On the strain along [1-100] under uniaxial stress required for a given density of Ga5In2P7 (R3m)

I searched for the strain along [1-100] under uniaxial stress that gives Ga5In2P7 (R3m) a density of 4.320 g/cm³, accepting a deviation of 0.007 g/cm³. All runs used PBEsol with VASP. The available settings are limited to 0, +1.5, +3 and +4.5 %, so the answer has to be taken from among these.

At +3 %, the calculation gives 4.307 g/cm³. At this point the result is too low. It is known that stretching a crystal usually lowers its density, so the search moves to 0 %. This gives 4.376 g/cm³. Between 0 % and +3 % the target is crossed, so I chose +1.5 % within that interval. The result was 4.342 g/cm³. Neither +1.5 % nor +3 % gives a result within the tolerance, although the target of 4.320 g/cm³ lies between their results and the two are neighbouring settings. The search therefore ends with no match. The better of the two is +3 %, at 4.307 g/cm³, and a straight line between the results would meet the target near +2.4 %.